**The volume per atom at which KBr (zinc blende) reaches a given band gap**

To find the volume per atom at which KBr (zinc blende) has a band gap of 4.19 eV (within 0.01 eV), calculations were run with PBE using VASP. The data set contains runs for 50.001, 50.174, 51.259, 51.547, 53.093 and 54.64 Å³, and for no other settings.

Starting at 51.259 Å³, the calculation gives 4.24 eV.

That is too high, but one result alone does not tell which way to move. So the next run is at 51.547 Å³, which gives 4.23 eV.

A linear estimate from the last two runs gives about 52.70 Å³. The next run is therefore at 53.093 Å³, the nearest available setting, and the result is 4.18 eV.

Since this falls within the tolerance, the search is complete.